Here we search for the pressure that gives Cu2AgSb (F-43m) a density of 9.258 g/cm³, to within 0.020 g/cm³. The calculations are done with r2SCAN, using VASP 6.6.1. We cannot choose any setting we like here. The only ones we can run are 0, 2, 4 and 6 GPa.

The search starts at 0 GPa, where the result is 8.921 g/cm³. The value so far is too low. We know that pressure raises the density, so the next setting should lie on the side this points to. We try 2 GPa, which gives 9.093 g/cm³. If we draw a straight line through the last two results, it meets the target at roughly 3.9 GPa. We take the closest available setting, 4 GPa, and get 9.255 g/cm³. We have reached 9.258 g/cm³ within the tolerance, and the search ends here.